### Screening crystals of three elements for a target refractive index

Using PBE in VASP, we calculate the refractive index of 12 crystals of three elements one by one until we find a refractive index of 2.30 within 0.02.

From earlier calculations we have the following values of minimum direct gap for the candidates.

```
candidate  structure  minimum direct gap (eV)
AgBiO2      P6_3/mmc                      1.7
NaAu3O2        P-3m1                      1.5
AlAsO3           R3m                      4.5
Zr3HfO8           P2                      4.3
Al5GaN6         P31m                      3.6
NaYbS2          R-3m                      3.3
Li4HN         I4_1/a                      2.4
Ti3SiO8         C2/m                      1.5
CuScO2          P3m1                      1.4
ZrHfO4         P-4m2                      4.3
BaSb2O6        P-31m                      3.0
AlGa5N6         P31m                      2.1
```

In earlier work on crystals of three elements, crystals with a larger minimum direct gap mostly had a lower refractive index. We rely on this trend, within crystals of three elements, to pick the next candidate. For NaAu3O2, the first crystal we calculate, the refractive index is 2.38. That is too high, so the next candidate has a larger minimum direct gap: AlGa5N6, with 2.1 eV. It gives 2.38. The value exceeds the target. Next is Li4HN, with a larger minimum direct gap, namely 2.4 eV. The calculation gives 2.29. This crystal matches the target of 2.30, and the search ends after three runs.